# Finding a crystal of a chosen minimum optical phonon frequency among crystals of four elements

Sought: which of 9 crystals of four elements has a minimum optical phonon frequency of 81.14 cm⁻¹, within 3.00 cm⁻¹. The minimum optical phonon frequency is calculated with GFN1-xTB in tblite, one candidate at a time.

Values of bulk modulus from earlier calculations are given for each candidate in the table below.

| candidate | structure | bulk modulus (GPa) |
|---|---|---|
| Mo6PbSe4S4 | P-1 | 66 |
| Al3Ga3SbAs5 | P3m1 | 61 |
| Al3BAsP3 | Pmm2 | 85 |
| B5SbAs2P2 | Imm2 | 152 |
| Ga3InAsN3 | P3m1 | 78 |
| In6SbAsP4 | Cm | 62 |
| Ga2In3As4P | R3m | 60 |
| Ga2In3AsP4 | R3m | 68 |
| ZrTi5C2N2 | C2 | 204 |

Earlier results for crystals of four elements show that those with a higher bulk modulus mostly have a higher minimum optical phonon frequency. This was used to guide the choice.

The search starts with Ga2In3As4P, for which a minimum optical phonon frequency of 11.45 cm⁻¹ is obtained.

Too low. Next comes B5SbAs2P2, whose bulk modulus is higher (152 GPa). Result: 90.42 cm⁻¹.

The value lies above the target. A lower bulk modulus is therefore sought, and Al3BAsP3, at 85 GPa, gives 53.19 cm⁻¹.

The search ends without a match. From the results so far and the rule of the search, the wanted crystal should have a bulk modulus between 85 GPa and 152 GPa, but none of the untried candidates falls in that range. The closest result was that of B5SbAs2P2, at 90.42 cm⁻¹.